### Search over biaxial strain in the (0001) plane for a target effective electron mass of InSbSe3 (R3m)

We search for the biaxial strain in the (0001) plane that brings the effective electron mass of InSbSe3 (R3m) to 0.25 mₑ ± 0.01 mₑ, using rVV10 in the unnamed code. No settings other than -0.75, 0, +0.75 and +1.5 % can be run.

The first run, at +0.75 %, gives 0.28 mₑ.

This is too high, and one run does not show which way to go. A second run at −0.75 % gives 0.21 mₑ.

By a linear estimate, the target lies at about +0.11 %. The next run uses 0 %, the nearest available, and gives 0.24 mₑ.

With the result this close to 0.25 mₑ, within the tolerance, no further runs are needed. The search took three runs.